# Matching a target maximum zone-centre phonon frequency without LO shift within a set of crystals that contain molybdenum

Among 10 crystals that contain molybdenum, one with a maximum zone-centre phonon frequency without LO shift of 444.1 cm⁻¹, within 20.0 cm⁻¹, was searched for by calculating candidates one by one with PET-MAD-S 1.6 in UPET. Below, the candidates are listed together with their bulk modulus, taken from earlier calculations.

```
candidate	bulk modulus (GPa)
W4MoN5 (P-6m2)	333.00
Nb2RuMo (P4/mmm)	177.85
Ta2Nb2Mo2C3 (C2/m)	233.96
WMoSi3Ge (Pm)	187.87
TaWMoN3 (R3)	284.54
HfMo5N6 (P-6m2)	280.10
NbMo2N3 (P6_3/mmc)	299.03
TiNb2MoN4 (P3m1)	251.71
Ti2TaMo3 (P4/mmm)	163.78
NbMoAs4 (Cm)	119.39
```

Earlier results for crystals that contain molybdenum show that those with a higher bulk modulus mostly have a higher maximum zone-centre phonon frequency without LO shift, and this trend guided the choice of candidates.

The first candidate, NbMoAs4, gives a maximum zone-centre phonon frequency without LO shift of 278.6 cm⁻¹.

Being too low, the value calls for a higher bulk modulus. For WMoSi3Ge, with 187.87 GPa, the result is 440.8 cm⁻¹.

With this result within the tolerance, the crystal meets the target of 444.1 cm⁻¹, and no further candidates were examined.